One at a time, 11 crystals of space group R3m that contain carbon are calculated with PET-MAD-S 1.6 in UPET 0.3.1 until one shows an elastic constant C13 of 71.26 GPa, within 6.00 GPa. Earlier calculations provide the formation energy for every candidate, as collected in the following table.

<table>
<tr><th>candidate</th><th>formation energy (eV/atom)</th></tr>
<tr><td>HfNbSiC</td><td>-0.67</td></tr>
<tr><td>HfSiC2</td><td>-0.14</td></tr>
<tr><td>TaSi4Ge4C</td><td>0.33</td></tr>
<tr><td>Ti2MoSi2C5</td><td>-0.13</td></tr>
<tr><td>MoSiC2</td><td>0.19</td></tr>
<tr><td>Ge4Sn2Pb3C</td><td>0.44</td></tr>
<tr><td>ZrNbC</td><td>-0.63</td></tr>
<tr><td>HfTa2WC4</td><td>-0.62</td></tr>
<tr><td>Ga2CS</td><td>-0.19</td></tr>
<tr><td>TiMoCN</td><td>-0.89</td></tr>
<tr><td>TiRuCN</td><td>-0.59</td></tr>
</table>

Earlier results for crystals of space group R3m that contain carbon show that those with a higher formation energy mostly have a lower elastic constant C13, which guides the choice among these candidates.

Calculated first, MoSiC2 gives 115.87 GPa.

That is too high, so a crystal with a higher formation energy comes next: Ge4Sn2Pb3C, whose formation energy is 0.44 eV/atom. It gives 34.02 GPa.

Taking a straight line through the last two results, a formation energy of about 0.33 eV/atom should meet the target. This makes TaSi4Ge4C, at 0.33 eV/atom, the next choice, and it gives 68.67 GPa.

Since this is within the tolerance of the target value, this crystal is the one that was looked for, found after three runs.